# A crystal with the wanted band gap among crystals of space group P6_3/mmc

The target was a band gap of 7.1 eV, within 0.1 eV. The candidates were 11 crystals of space group P6_3/mmc. I calculated one at a time, with HSE06 in VASP 6.6.1. The structures were relaxed with PBE before these calculations. The table lists the mean atomic mass of each candidate. These values were known beforehand.

| candidate | mean atomic mass (u) |
|---|---|
| CdSe | 96 |
| Cs2Pt | 154 |
| NaLiS2 | 24 |
| NaLiTe2 | 71 |
| SiO2 | 20 |
| MnPbO3 | 62 |
| KMnI3 | 95 |
| AlN | 20 |
| CuInS2 | 61 |
| CaS | 36 |
| BaMnO3 | 48 |

Among crystals of space group P6_3/mmc, a higher mean atomic mass mostly goes with a smaller band gap. That guides the choice here.

I started with CuInS2, which gave 2.0 eV. The value was too low, so the next candidate needed a lower mean atomic mass. SiO2 has 20 u. Its result was 7.1 eV. This one fits, so I stopped here.